This example searches among 12 crystals of space group I4_1/amd. The goal is a volume per atom of 28.803 Å³, within 0.700 Å³. Each run calculates one candidate with PET-OMat-S in UPET.

The table lists the known mean atomic mass of each candidate.

```
candidate	mean atomic mass (u)
NbW	138
Rb	85
SiO2	20
Mo2P	74
GeO2	35
In	115
ZrO2	41
LaVO4	42
LuAgS2	87
FeCo	57
Cr2P	45
W2P	133
```

For crystals of space group I4_1/amd, earlier results link the two properties: a higher mean atomic mass mostly comes with a larger volume per atom. This tells us which candidate to try.

We start with ZrO2. The result is 14.592 Å³.

The value is below the target. The next candidate should have a higher mean atomic mass. We take FeCo, whose mean atomic mass is 57 u. The result is 11.356 Å³.

The value for FeCo went away from the target. The mean atomic mass is clearly not the only factor. The search continues. We are too low. A crystal with a higher mean atomic mass should help. LuAgS2 has 87 u and gives 21.389 Å³.

By a linear estimate, the target needs a mean atomic mass of about 109 u. The nearest crystal left is In, with 115 u. Its value is 28.577 Å³.

This crystal meets the target of 28.803 Å³. We stop after four runs.